**Crystals of the Cu3Au type that contain iridium: which one has the wanted lattice parameter a**

Which of 13 crystals of the Cu3Au type that contain iridium has a lattice parameter a of 3.8078 Å, within 0.0050 Å? Candidates are calculated one at a time with MACE-MPA-0 using MACE 0.3.16. For every candidate, the mean atomic mass is already available. The list follows.

```
candidate  mean atomic mass (u)
Ir3Mo                       168
HfIr3                       189
AgIr3                       171
Ir3W                        190
TaIr3                       189
Al3Ir                        68
Ir3Pb                       196
NiIr3                       159
PtIr3                       193
InIr3                       173
AlIr3                       151
NbIr3                       167
GaIr3                       162
```

Earlier results for crystals of the Cu3Au type that contain iridium show a trend. Those with a higher mean atomic mass mostly have a larger lattice parameter a. This trend guides the choice of candidates.

The first candidate is PtIr3. Its lattice parameter a comes out as 3.8784 Å.

The last result is too high. A lower mean atomic mass should help, so NiIr3 (159 u) is calculated. It gives 3.8073 Å.

This crystal is the one that was searched for.